A crystal with a given maximum zone-centre phonon frequency without LO shift among crystals of three elements

Task: find which of 13 crystals of three elements has a maximum zone-centre phonon frequency without LO shift of 203.19 cm⁻¹ within 30.00 cm⁻¹, calculating the maximum zone-centre phonon frequency without LO shift with PBE in VASP 6.6.1 for one candidate at a time.

Each candidate's mean atomic mass is known beforehand and given below.

```
candidate         structure  mean atomic mass (u)
YTaO4                  P2/c                 55.64
Al2GaAs3              I-4m2                 58.08
Sn3SeS2               P-3m1                 83.20
MgCdTe2               P-4m2                 97.98
Na4SeS                 Amm2                 33.83
Al2CoPt              P4/mmm                 76.99
Al4As3P                P3m1                 45.46
LiAuCl2                R-3m                 68.70
Cu2TeSe               P-6m2                 83.42
Ga5SbAs4                R3m                 77.01
CsCaH3     cubic perovskite                 35.20
VAlB4                  Pmmm                 20.19
YNbO4                  P2_1                 40.97
```

Among crystals of three elements, a higher mean atomic mass has mostly gone with a lower maximum zone-centre phonon frequency without LO shift in earlier results, and the choice follows this.

For Al2GaAs3, tried first, the maximum zone-centre phonon frequency without LO shift comes out at 374.39 cm⁻¹.

Above the target, so a higher mean atomic mass is needed: LiAuCl2, at 68.70 u, gives 221.29 cm⁻¹.

This matches 203.19 cm⁻¹ within the tolerance, so this crystal is the one looked for.